Target density within crystals that contain tin

This search covers 11 crystals that contain tin. It seeks a density of 5.6 g/cm³ (tolerance 0.2 g/cm³) and calculates it with LDA in VASP for one candidate at a time.

The candidates and their known mean atomic masses:

```json
[
  {"candidate": "Si3SnO8", "structure": "Cmmm", "mean atomic mass (u)": 28},
  {"candidate": "CuAgAuSn", "structure": "F-43m", "mean atomic mass (u)": 122},
  {"candidate": "In2AgSn", "structure": "Cmmm", "mean atomic mass (u)": 114},
  {"candidate": "Ag5AuSn6", "structure": "P-3m1", "mean atomic mass (u)": 121},
  {"candidate": "SrSnO3", "structure": "P4/mbm", "mean atomic mass (u)": 51},
  {"candidate": "TiSnO4", "structure": "I-4m2", "mean atomic mass (u)": 38},
  {"candidate": "SnH5CI3N2", "structure": "Amm2", "mean atomic mass (u)": 45},
  {"candidate": "Si2Ge3Sn", "structure": "I-4m2", "mean atomic mass (u)": 65},
  {"candidate": "CuSnO3", "structure": "R-3", "mean atomic mass (u)": 46},
  {"candidate": "NiSn", "structure": "NiAs type", "mean atomic mass (u)": 89},
  {"candidate": "GeSnSe4", "structure": "P2_1/c", "mean atomic mass (u)": 85}
]
```

Guide for crystals that contain tin, from earlier results: a higher mean atomic mass mostly comes with a higher density.

1. First: Ag5AuSn6, with a density of 9.2 g/cm³.
2. Too high. Next comes GeSnSe4, with a lower mean atomic mass of 85 u, giving 5.6 g/cm³.

That matches the target of 5.6 g/cm³, so this is the crystal sought. The search ends after two runs.